At which pressure does the volume per atom of SrTiO3 (P4mm) reach 11.944 Å³, within 0.050 Å³? Calculations with LAK in VASP 6.6.1 can answer this. Runs were possible at a fixed set of settings only. These were 0, 5, 10, 15 and 20 GPa.

At 0 GPa, the calculation gives 12.257 Å³.

The current value is too high. Here the physics helps, since pressure lowers the volume per atom. The next setting is therefore 5 GPa. It gives 11.947 Å³.

The target is reached, and the search ends after two runs.